**Search for the biaxial strain in the (001) plane that gives CuW (P4/mmm) a target Fermi velocity**

At which biaxial strain in the (001) plane does CuW (P4/mmm) have a Fermi velocity of 4.9 ×10⁵ m/s? A deviation of up to 0.1 ×10⁵ m/s is accepted. The search uses r2SCAN calculations run in GPAW 26.7.0. The crystal structures had been relaxed with PBEsol before these calculations. Runs are possible only at the following settings: -3, -2, -1 and 0 %.

The first setting is -3 %. It yields 5.9 ×10⁵ m/s. Step one took the extreme setting. The value came out too high. This leaves settings on a single side. -2 % is chosen next. The result is 5.6 ×10⁵ m/s. By a straight line through the last two points, the target lies near +0.3 %. 0 % is the nearest setting available. It yields 4.9 ×10⁵ m/s. The tolerance is met. The search concludes with three runs in total.